Pressure required for a target band gap in TaGaPb2N4 (P4mm)

The pressure at which the band gap of TaGaPb2N4 (P4mm) reaches 0.536 eV, within 0.006 eV, is sought by calculations with PBE in CP2K. The calculations were performed on structures relaxed in advance with PBEsol. The available settings are limited to 0, 3, 6 and 9 GPa.

The first run, at 0 GPa, gives 0.555 eV. 3 GPa was chosen next and gave 0.525 eV. It was selected because the first run, made at an extreme setting, gave a value that was too high, which leaves only the settings on one side. Between the adjacent settings 0 GPa and 3 GPa the result passes 0.536 eV, but neither run is within the tolerance. The search therefore ends with no setting found. 0.525 eV, for 3 GPa, is the closest value, and a straight line between the two results reaches 0.536 eV at about 1.9 GPa.